Runs with LDA in GPAW are to find the share of Ba replaced by Na at which the volume per atom of CsBa2 (P6_3/mmc) is 48.914 Å³, within 0.800 Å³. Only 0, 37.5, 62.5, 87.5 and 100 % are available as settings.

Start at 37.5 %, giving 60.172 Å³. Above target, direction unknown. Second run at 0 %: 67.463 Å³. By a linear estimate the target lies at about 95 %. Next run at 100 %, the nearest setting: 48.709 Å³. This lies within tolerance. No further runs are needed.